The goal is the pressure at which ScAlGa2N4 (P-42m) has a maximum zone-centre phonon frequency without LO shift of 710 cm⁻¹, to within 3 cm⁻¹. Each run uses PBEsol in VASP 6.6.1. Runs are possible only at 0, 4, 8, 12 and 16 GPa.

We start at 0 GPa and get 692 cm⁻¹.

The value from the first run is too low. That run used an extreme setting, so every remaining setting lies on one side. We try 8 GPa next and get 722 cm⁻¹.

By a linear estimate, the target lies at about 4.8 GPa. The closest available setting is 4 GPa, and it gives 708 cm⁻¹.

Close enough to the target of 710 cm⁻¹. The search ends after three runs.